The formation energy of crystals that contain vanadium: a targeted screening

Which of 13 crystals that contain vanadium has a formation energy of -1.48 eV/atom, within 0.10 eV/atom? We calculate the formation energy one candidate at a time with r2SCAN in VASP. The table below gives the mean nearest-neighbour distance of each candidate, taken from earlier calculations.

| candidate | structure | mean nearest-neighbour distance (Å) |
|---|---|---|
| TaVC2 | P4/mmm | 2.1671 |
| TaV | P-3m1 | 2.6305 |
| Ti3VSi4 | Pm | 2.4550 |
| Ti3VSi2Ge2 | Pm | 2.4954 |
| Ti3Nb2VN6 | Amm2 | 2.1222 |
| TaVN2 | P3m1 | 2.0122 |
| HfVW2O8 | P-4m2 | 1.9708 |
| La2TiVO6 | Fm-3m | 2.1129 |
| Zr2VWN4 | Cm | 2.1658 |
| ZrTi2VO8 | Cm | 1.8627 |
| ThV2H2 | P6/mmm | 2.0594 |
| NbVC2 | P4/mmm | 2.1739 |
| HfNb2VN4 | Pmm2 | 2.1597 |

Previous results for crystals that contain vanadium suggest that their formation energy mostly rises with the mean nearest-neighbour distance, being higher where the mean nearest-neighbour distance is larger. This relation guided which candidates were tried.

The search starts with Zr2VWN4, for which the formation energy is -1.12 eV/atom.

The result is above the target, so La2TiVO6, with a smaller mean nearest-neighbour distance of 2.1129 Å, is calculated next and gives -3.43 eV/atom.

Following a linear estimate of about 2.1576 Å for the mean nearest-neighbour distance, we choose HfNb2VN4, the closest remaining candidate at 2.1597 Å, and obtain -1.42 eV/atom.

Its value matches the target of -1.48 eV/atom within the tolerance, so this crystal is the one the search was looking for.